To find which of 9 crystals of three elements reaches a c-axis phonon-limited hole mobility at 300 K of 65.1 cm²/(V s) within 10.0 cm²/(V s), we ran r2SCAN calculations in VASP 6.6.1, one candidate at a time. For the mobility, the bands were fitted to HSE06 in VASP, and the electron–phonon couplings come from a GGA in Quantum ESPRESSO.

Earlier calculations had given the effective hole mass for every candidate, as shown in the following table.

\begin{tabular}{lrr}
\hline
candidate & structure & hole mass (mₑ) \\
\hline
YAgSe2 & P3m1 & 0.504 \\
SrCa2Te3 & P-3m1 & 0.360 \\
Si2BP & I-42d & 0.285 \\
AlGa2P3 & I-4m2 & 0.272 \\
ZnMoN2 & P6\_3/mmc & 0.796 \\
AlGa2As3 & I-4m2 & 0.169 \\
Ti2CN4 & P-3m1 & 1.437 \\
InBN2 & P-4m2 & 0.345 \\
SrAl2C2 & P-3m1 & 0.458 \\
\hline
\end{tabular}

The choice followed earlier results for crystals of three elements, in which a larger effective hole mass was mostly accompanied by a lower c-axis phonon-limited hole mobility at 300 K.

1. The search began with Ti2CN4. Its c-axis phonon-limited hole mobility at 300 K was 34.3 cm²/(V s).
2. The value was below the target. We moved to a smaller effective hole mass and took ZnMoN2 (0.796 mₑ), which gave 67.4 cm²/(V s).

This crystal met 65.1 cm²/(V s), which ended the search after two runs.